At which share of Zn replaced by Mg does Zn2SnO4 (spinel) reach a Poisson's ratio of 0.356, to within 0.003? This is settled by MACE-MPA-0 calculations run in MACE 0.3.16. We can run at 0, 25, 50, 75 and 100 %, with nothing in between.

Run 1, at 100 %, comes out at 0.301. Undershoot on run one, taken at the limit of the settings. Moving inward to 75 %, the value is 0.313.

That step went the right way but not far enough, so the next run goes further, to 25 %. It gives 0.342. Fitting a straight line to the last pair of runs points to about 1 %. At 0 %, the nearest setting on offer, the result is 0.356. That is within tolerance, so the search stops here.

Every run mentioned above appears in the table below, in run order.

```
share replaced (%)  Poisson's ratio
100                           0.301
75                            0.313
25                            0.342
0                             0.356
```